We want the lattice parameter c of LuWAs3 (R-3c) to come to 13.24 Å, within 0.04 Å, by changing the pressure. Calculations with PET-OMAD-S in UPET 0.3.1 show when it does. Keep in mind that runs can be done at 0, 2, 4 and 8 GPa and nowhere in between.

Start with 2 GPa: the result is 13.44 Å.

The value is too high. Since pressure usually shortens the lattice parameters, the next setting to try is 8 GPa, which gives 12.84 Å.

From the last two runs, a linear estimate puts the target at about 4.0 GPa. At 4 GPa, the nearest available setting, the result is 13.24 Å.

That is close enough to the target of 13.24 Å, and we are done after three runs.